Here the question was which of 12 crystals of space group Fm-3m that contain tungsten reaches a heat capacity at 300 K of 24.50 J/(K·mol of atoms), to within 0.08 J/(K·mol of atoms). The candidates were done one after another with PBEsol in VASP 6.6.1. Here is the mean nearest-neighbour distance of each candidate, taken from earlier calculations:

```
candidate,mean nearest-neighbour distance (Å)
KW3,2.82
WMo3,2.72
W3Mo,2.73
Cr3W,2.52
CrW3,2.67
Nb3W,2.80
Ta3W,2.81
Ba2ZnWO6,2.14
V3W,2.61
TaW3,2.75
NbW3,2.75
VW3,2.69
```

The choice is guided by earlier results for crystals of space group Fm-3m that contain tungsten: in those, a larger mean nearest-neighbour distance mostly came with a higher heat capacity at 300 K. Starting with Cr3W, the calculated heat capacity at 300 K is 23.05 J/(K·mol of atoms). This is less than the target, which points toward a larger mean nearest-neighbour distance. TaW3, with 2.75 Å, gives 24.10 J/(K·mol of atoms). Too low, so the next choice is a crystal whose mean nearest-neighbour distance is larger. That is KW3, at 2.82 Å, and it comes out at 25.19 J/(K·mol of atoms). From a linear estimate based on the last two results, a mean nearest-neighbour distance of about 2.78 Å is needed. Among the remaining crystals Nb3W, at 2.80 Å, is nearest to that. It gives 24.51 J/(K·mol of atoms). This is close enough to the target of 24.50 J/(K·mol of atoms), so the search ends here, after four runs.